Finding the pressure that gives ZrCo2Si2 (I4/mmm) a chosen volume per atom

Our task is to find the pressure for which the volume per atom of ZrCo2Si2 (I4/mmm) comes to 12.8 Å³, allowing a deviation of 0.1 Å³. The calculations are done with PET-OMAD-S in UPET. Only a fixed set of settings is available for the runs, namely 0, 5, 10, 15 and 20 GPa.

To start, we try 15 GPa, which gives 12.3 Å³. The result so far is too low. Since pressure lowers the volume per atom, the next setting should lie on the side that corrects this, so we ran 10 GPa, which gave 12.5 Å³. We are closer but not there yet. Continuing in the same direction to 5 GPa, we find 12.8 Å³. That is close enough to the target of 12.8 Å³, and no further runs were needed. In total the search took three runs.

For reference, all of these runs are collected in the following table, in the order they were carried out.

| pressure (GPa) | volume per atom (Å³) |
|---|---|
| 15 | 12.3 |
| 10 | 12.5 |
| 5 | 12.8 |